The question for FeSb2 (Pnnm) is this: at which pressure does its shortest interatomic distance come to 2.520 Å, within 0.002 Å? Calculations with PBEsol in the unnamed plane-wave code will tell us. We should keep in mind that runs are possible only at -2, -1, 0, 0.7, 1.5, 3, 5, 7.5 and 10 GPa.

We begin at 0 GPa, where the calculation yields 2.526 Å.

We know that pressure usually brings the atoms closer together. With the current value too high, this points us toward 0.7 GPa, and the run there gives 2.521 Å. The result therefore lies close enough to the target of 2.520 Å, and we stop after two runs.